The question is which biaxial strain in the (0001) plane brings the effective hole mass of AlGaO3 (R3m) to 0.86 mₑ, within 0.01 mₑ. It is answered with r2SCAN+D3(BJ) in VASP 6.6.1. Values are available at -1, -0.5, 0, +0.5 and +1 %. Other settings have no entries.

First run: at 0 %, 0.90 mₑ.

The result is above the target. A second run at +0.5 % shows the direction. It gives 0.86 mₑ.

This is close enough to 0.86 mₑ. The search is complete.